Here's the question: at which biaxial strain in the (001) plane does the strain normal to the plane of LiMnPO4 (Pnma) reach -0.7 %, to within 0.1 %? We answer it with PET-OMat-S calculations in UPET 0.3.1. Here the choice is fixed in advance: a run is possible at -2.4, -1.2, +1.2 and +2.4 % and at no other setting.

At -1.2 %, the first calculation comes out at 0.7 %. Here is the reasoning. The value is too high, and a crystal that is stretched in a plane usually gets thinner across it. Following that, we pick +2.4 % and get -1.3 %. Drawing a straight line through these two points, the target falls at roughly +1.3 %. We go to +1.2 %, the closest setting we can use, and get -0.7 %. Here the result is inside the tolerance, and the search is done after three runs.

Putting it all together, this table has each run in sequence, first to last.

```
strain (%)  normal strain (%)
-1.2                      0.7
2.4                      -1.3
1.2                      -0.7
```